# Searching crystals that contain nitrogen for a target maximum zone-centre phonon frequency without LO shift

Out of 10 crystals that contain nitrogen, we look for one with a maximum zone-centre phonon frequency without LO shift of 483.88 cm⁻¹, within 30.00 cm⁻¹, and compute the maximum zone-centre phonon frequency without LO shift one candidate at a time with optPBE-vdW in VASP. From earlier calculations we already have the mean nearest-neighbour distance of each candidate, and we put them in a table.

<table>
<tr><th>candidate</th><th>structure</th><th>mean nearest-neighbour distance (Å)</th></tr>
<tr><td>SiBPN4</td><td>R3</td><td>1.502</td></tr>
<tr><td>ZnAlSeN</td><td>R3m</td><td>2.118</td></tr>
<tr><td>Zn2GaPN4</td><td>I-4</td><td>1.806</td></tr>
<tr><td>ZrN</td><td>rock salt</td><td>2.305</td></tr>
<tr><td>BN</td><td>wurtzite</td><td>1.571</td></tr>
<tr><td>Mg2TaN3</td><td>C2/m</td><td>2.146</td></tr>
<tr><td>Au2C2SN2O</td><td>Pm</td><td>1.464</td></tr>
<tr><td>CdGeN2</td><td>R-3m</td><td>1.893</td></tr>
<tr><td>ZrHfN2</td><td>P6_3/mmc</td><td>2.264</td></tr>
<tr><td>HfNbN2</td><td>P6_3/mmc</td><td>2.246</td></tr>
</table>

If we look at earlier results for crystals that contain nitrogen, a larger mean nearest-neighbour distance mostly comes with a lower maximum zone-centre phonon frequency without LO shift. We choose the next candidate with that in mind. The first candidate is Zn2GaPN4, which gives 833.18 cm⁻¹. That is too high, so we pick a crystal with a larger mean nearest-neighbour distance: ZnAlSeN, at 2.118 Å, which gives 504.90 cm⁻¹. This crystal fits 483.88 cm⁻¹, and the search ends here after two runs.